Here the goal is a maximum atomic spin moment of 3.62 μB, to within 0.07 μB, and the candidates are 8 crystals with the half-Heusler structure. Using PBEsol in GPAW, we calculate them one at a time. For the geometry, an earlier relaxation with PBE was used.

We can start from earlier results, which give the following values of density of states near the Fermi level for the candidates.

| candidate | DOS within 0.2 eV of the Fermi level (states/eV per atom) |
|---|---|
| MnPtSn | 0.651 |
| HfVSi | 1.266 |
| MnPtAs | 0.284 |
| HfCoSi | 1.715 |
| MnCoSb | 0.582 |
| MnNiSb | 0.253 |
| MnPtSb | 0.308 |
| MnPdSb | 0.308 |

Earlier results for crystals with the half-Heusler structure offer a useful guide: those with a higher density of states near the Fermi level mostly have a smaller maximum atomic spin moment.

First up is MnPtSb, and its maximum atomic spin moment is 3.77 μB.

The value lies above the target. A crystal with a higher density of states near the Fermi level should help, so MnPtSn (0.651 states/eV per atom) is next, giving 3.67 μB.

This is the crystal we were looking for.